**AlGa2InAs4 (Pm): choosing the strain along [100] under uniaxial stress to obtain a given uniaxial stress**

For AlGa2InAs4 (Pm), the aim is a uniaxial stress of 1.5 GPa, within 0.2 GPa, and the quantity to be varied is the strain along [100] under uniaxial stress. The calculations were carried out at the r2SCAN level in VASP 6.6.1. Calculations are, however, available only at -1.5, -0.75, +0.75 and +1.5 %, so the answer must be drawn from these settings alone.

At -1.5 %, the calculation yields -1.7 GPa.

Because more stretching needs more tensile stress, a value that is too low indicates which side of the range to explore. The next run, at +0.75 %, yields 0.7 GPa.

Taking the last two results to lie on a straight line gives an estimate of about +1.50 %, and the run is made at the nearest available setting, +1.5 %. It gives 1.5 GPa.

The target of 1.5 GPa is reached at +1.5 %, with a value of 1.5 GPa, after three runs.